## Band gap of AlBN2 (Cm) as a function of biaxial strain in the (100) plane

We seek the biaxial strain in the (100) plane that brings the band gap of AlBN2 (Cm) to 2.858 eV, within 0.010 eV, using PBE calculations in GPAW. Structural relaxation was done separately, with PBEsol. Only the settings -1.6, -0.8, 0, +0.8 and +1.6 % are available for calculation.

Starting at -1.6 %: 3.021 eV.
Since the first run already sat at an end of the range and came out too high, every remaining candidate lies on one side of it. Next: -0.8 %. Result: 3.013 eV.
Continuing in the same direction, to +0.8 %: 2.860 eV.
The result lies within the tolerance around the target 2.858 eV. The search stops after three runs.